Finding the biaxial strain in its plane that gives ZrTiPtS6 (single layer) the film height we want

I searched for the biaxial strain in its plane at which the film height of ZrTiPtS6 (single layer) is 2.798 Å, give or take 0.006 Å, using PET-OMat-S in UPET 0.3.1. For the setting itself, the options are limited to 0, +0.75, +1.5 and +3 %.

Starting at +3 %, the calculation gave 2.741 Å. Because the starting run was at the edge of the settings and fell short, the candidates narrowed to one side. Running +1.5 % gave 2.800 Å. That was close enough, so the search ended after two runs. For exactly 2.798 Å, interpolating between the runs suggests roughly +1.551 %.